### Target minimum direct gap of BiSI (Pnma) via control of strain along [100] under uniaxial stress

Target: minimum direct gap of BiSI (Pnma) equal to 1.64 eV, tolerance 0.01 eV. Variable: strain along [100] under uniaxial stress. Method: rev-vdW-DF2. Program: VASP. Runs are available only at the following settings: -4.5, -3, -1.5 and 0 %.

The initial calculation at -3 % yields 1.67 eV. Result too high. To establish the direction, the next run is at -1.5 %: 1.70 eV. A straight line through the two most recent results crosses the target at approximately -4.5 %. Calculated at -4.5 %: 1.64 eV. The tolerance is met. No further runs are made.